Using the unnamed code with PBEsol, we calculate the Young's modulus of 13 crystals that contain calcium one at a time, until one reaches 40 GPa within 8 GPa. For each candidate, the mean nearest-neighbour distance from earlier calculations is as follows.

<table>
<tr><th>candidate</th><th>mean nearest-neighbour distance (Å)</th></tr>
<tr><td>Ca6SiGeN2 (Fm-3m)</td><td>2.571</td></tr>
<tr><td>Ca3SiSe (Imma)</td><td>2.824</td></tr>
<tr><td>Cs4Ca4SbAs2P (I4mm)</td><td>3.187</td></tr>
<tr><td>Ca3Ag3AsP2 (P3)</td><td>2.736</td></tr>
<tr><td>SrCa4O5 (C2/m)</td><td>2.365</td></tr>
<tr><td>Ca2AlAgS4 (I-42m)</td><td>2.408</td></tr>
<tr><td>CaZnO2 (P3m1)</td><td>2.036</td></tr>
<tr><td>CaHfN2 (I4_1/amd)</td><td>2.214</td></tr>
<tr><td>CaPd5Se (P4/mmm)</td><td>2.608</td></tr>
<tr><td>CaRuO3 (Cmcm)</td><td>2.044</td></tr>
<tr><td>Ca2Ti2O5 (P4/mmm)</td><td>2.080</td></tr>
<tr><td>BaCa3 (Fm-3m)</td><td>3.850</td></tr>
<tr><td>Ca2AuBrO2 (R-3m)</td><td>2.261</td></tr>
</table>

Guiding the search is a trend seen earlier in crystals that contain calcium, whose members with a larger mean nearest-neighbour distance mostly show a lower Young's modulus.

Starting from CaHfN2, the calculated Young's modulus is 229 GPa.

Above target, so we choose a larger mean nearest-neighbour distance. Cs4Ca4SbAs2P (3.187 Å) gives 27 GPa.

With the result too low, we turn to Ca3SiSe, which has a smaller mean nearest-neighbour distance (2.824 Å). Result: 35 GPa.

With this result, the crystal that was looked for is found after three runs.